## Which of the crystals of four elements has the wanted band gap

This entry searches 9 crystals of four elements for one with a band gap of 0.64 eV, allowing 0.04 eV. I calculate candidates in turn with HSE06, using PySCF. Before these calculations, all structures were relaxed with r2SCAN. Each candidate's mean atomic mass is already available and appears in the table below.

| candidate | structure | mean atomic mass (u) |
|---|---|---|
| CdSnAsP | I2_12_12_1 | 84 |
| Sc2AlBN4 | Pm | 23 |
| AlGaSbP | P3m1 | 62 |
| InCdPS | R3m | 73 |
| SiSnPb2As4 | I-4 | 108 |
| InCdAsS | R3m | 84 |
| GaIn3As2P2 | Pmm2 | 78 |
| ZnCu2GeS4 | I-42m | 49 |
| AlGa3Sb2As2 | Amm2 | 79 |

Earlier results for crystals of four elements show that those with a higher mean atomic mass mostly have a smaller band gap. This guides the choice of the next candidate.

1. InCdPS is calculated first and gives 1.38 eV.
2. Since the value is too high, a higher mean atomic mass is needed. CdSnAsP has 84 u and gives 0.58 eV.
3. The value falls short, so I move to AlGa3Sb2As2, where the mean atomic mass is lower (79 u). It gives 0.62 eV.

This is the crystal that was looked for, so the search ends here.